Search over pressure for a target maximum zone-centre phonon frequency without LO shift in C11F7 (C2/m)

We asked at which pressure the maximum zone-centre phonon frequency without LO shift of C11F7 (C2/m) reaches 2401.8 cm⁻¹, to within 3.0 cm⁻¹, and answered this with HSE06+D3 calculations in VASP 6.6.1. The setting can take only the values 0, 2, 4 and 8 GPa, and no other values were available for the calculations.

The search begins at 0 GPa, with a result of 2349.9 cm⁻¹.

Because the first run was made at an extreme setting and its value came out too low, the search can move in one direction only. With 4 GPa, the result is 2380.2 cm⁻¹.

The linear estimate based on the last two runs is about 6.9 GPa. At 8 GPa, the nearest setting available, the result is 2402.3 cm⁻¹.

This value is close enough to the target of 2401.8 cm⁻¹, and no further runs are needed.